Calculations at the PBEsol level with Quantum ESPRESSO were used to find the strain along [1-100] under uniaxial stress for which the mean nearest-neighbour distance of Ga2InSbAs2 (P3m1) equals 2.532 Å to within 0.001 Å. The search is limited to the values -2.4, -1.2, 0, +1.2 and +2.4 %, at which calculations can be performed.

At 0 %, a value of 2.542 Å was obtained. The value obtained so far was too high. Since stretching a crystal usually moves its atoms apart, the search moved to −1.2 %, which gave 2.536 Å.

A linear estimate based on the last two results places the target near −2.0 %. The closest available setting is −2.4 %, at which 2.532 Å was obtained. The deviation from the target of 2.532 Å is smaller than the tolerance, and the search was stopped at this point.